### Screening crystals that contain antimony by Young's modulus

The question is which of 12 crystals that contain antimony reaches a Young's modulus of 45.1 GPa, within 0.9 GPa. I compute the candidates one by one with PET-OMat-S+D3(BJ) in UPET.

For each candidate, the mean nearest-neighbour distance is available from earlier calculations:

| candidate | structure | mean nearest-neighbour distance (Å) |
|---|---|---|
| AlInSbAs | Pm | 2.57 |
| Sb4Te3S3 | C2/m | 2.77 |
| MgAlSbTe | R3m | 2.69 |
| Ga3In3Sb5P | P31m | 2.59 |
| ScSb3Te2Se4 | R3m | 2.85 |
| Sb2S3 | P-3m1 | 2.70 |
| BiSb3Te3Se3 | Pm | 2.93 |
| ZnAlSbTe | R3m | 2.63 |
| In4SbAsP2 | Amm2 | 2.61 |
| BiSbTeSeS | Cm | 2.81 |
| InSb | wurtzite | 2.83 |
| Al3Ga2InSb6 | C2 | 2.67 |

Among crystals that contain antimony, those with a larger mean nearest-neighbour distance have mostly shown a lower Young's modulus in earlier results. I relied on this when selecting candidates.

Starting with In4SbAsP2, I obtain a Young's modulus of 65.4 GPa.

To bring the value down, I pick InSb, with a larger mean nearest-neighbour distance (2.83 Å), and get 43.7 GPa.

The last two results, joined by a straight line, suggest a mean nearest-neighbour distance of about 2.82 Å. I take BiSbTeSeS (2.81 Å) as the nearest candidate left and get 40.7 GPa.

The result for BiSbTeSeS moved away from the target, against the rule of thumb, so the mean nearest-neighbour distance is not all that counts. I continue the search. Since the value is below the target, I choose Sb4Te3S3, whose mean nearest-neighbour distance is smaller at 2.77 Å. Its result is 45.5 GPa.

It matches the target of 45.1 GPa, so the search ends with this crystal.